The biaxial strain in the (111) plane is sought at which the density of BN (zinc blende) reaches 3.58 g/cm³, within 0.01 g/cm³. This is answered by calculations with PBEsol in VASP. The runs are limited to -2, -1, 0, +1 and +2 %.

The first run is made at 0 %. It gives 3.51 g/cm³. The present value is too low. The side to search is set by a known relation: stretching a crystal usually lowers its density. Accordingly -2 % is used. It yields 3.64 g/cm³.

A straight line through the last two runs reaches the target at about -1.1 %. The nearest available setting is -1 %. It gives 3.58 g/cm³. With this, the tolerance is met after three runs. No further runs are made.

A summary of every run is given in the following table, in the order of calculation.

\begin{tabular}{lr}
\hline
strain (\%) & density (g/cm³) \\
\hline
0 & 3.51 \\
-2 & 3.64 \\
-1 & 3.58 \\
\hline
\end{tabular}